The question addressed here is which of 14 crystals of four elements has an effective hole mass of 1.584 mₑ, within 0.060 mₑ. The effective hole mass is calculated with r2SCAN in VASP for one candidate at a time.

As a starting point, the table below collects the band gap of each candidate, as obtained in earlier calculations.

```
candidate           band gap (eV)
Al2GaInSb4 (P1)               0.7
ZnCdHgSe3 (Cm)                0.6
HfSi2GeO8 (P-1)               3.5
ZnCd4Se2S3 (Imm2)             1.2
Lu2TaNbO8 (Immm)              2.8
Ca2Mg4Bi3As (P3m1)            1.0
Al3GaInSb5 (Cm)               1.1
AlIn3Sb2P2 (Cmm2)             0.4
Ca2ZrHfO6 (R3m)               4.5
Cd4TeSeS2 (I-4)               1.2
CaMgNF (I-4m2)                1.3
BaTiPb2O6 (P4mm)              0.6
KGeAsO (R3m)                  0.9
AlIn3AsP3 (Cm)                1.4
```

Previous results for crystals of four elements suggest a common trend: where the band gap is larger, the effective hole mass is mostly larger as well, and the search draws on this.

1. The search opens with Al3GaInSb5, for which the effective hole mass comes to 0.159 mₑ.
2. Since this is too low, a crystal with a larger band gap is taken next: HfSi2GeO8, with a band gap of 3.5 eV, which gives 1.566 mₑ.

This crystal is therefore the one that was sought, and the search ends here.